# Searching crystals that contain selenium for a chosen maximum zone-centre phonon frequency without LO shift

Among 12 crystals that contain selenium, we look for one with a maximum zone-centre phonon frequency without LO shift of 420.72 cm⁻¹, to within 8.00 cm⁻¹. Each candidate is calculated in turn with PET-OMAD-S+D3(BJ), using UPET.

For each candidate the volume per atom is known from earlier calculations, and the values are as follows.

| candidate | volume per atom (Å³) |
|---|---|
| Zn5PbTe3Se3 (P3m1) | 26.154 |
| W5Se4S6 (Cm) | 17.496 |
| Cd6SeS5 (P-4m2) | 24.542 |
| MgZn5Te3Se3 (P3m1) | 24.980 |
| Mo4TeSe4S3 (Pm) | 18.227 |
| Mg2ZnCdSe4 (P3m1) | 24.831 |
| Al2Cu2SeS3 (C2) | 18.240 |
| Zn5Te3Se2 (I-4m2) | 24.799 |
| ScSbTe2Se (P2_1/m) | 26.990 |
| Zn6TeSe3S2 (P3m1) | 21.471 |
| Hg5Te2Se2S (R3m) | 29.277 |
| Zn5TeSeS3 (Imm2) | 20.786 |

In earlier results for crystals that contain selenium, the volume per atom and the maximum zone-centre phonon frequency without LO shift mostly move in opposite directions: a larger volume per atom tends to come with a lower maximum zone-centre phonon frequency without LO shift. This informs which candidate we take.

The first candidate is Zn5TeSeS3, and its maximum zone-centre phonon frequency without LO shift comes out as 318.20 cm⁻¹. That is too low, so we turn to a crystal with a smaller volume per atom: Mo4TeSe4S3, whose volume per atom is 18.227 Å³. It gives 427.84 cm⁻¹. So this is the crystal in question, and no further candidates need to be checked.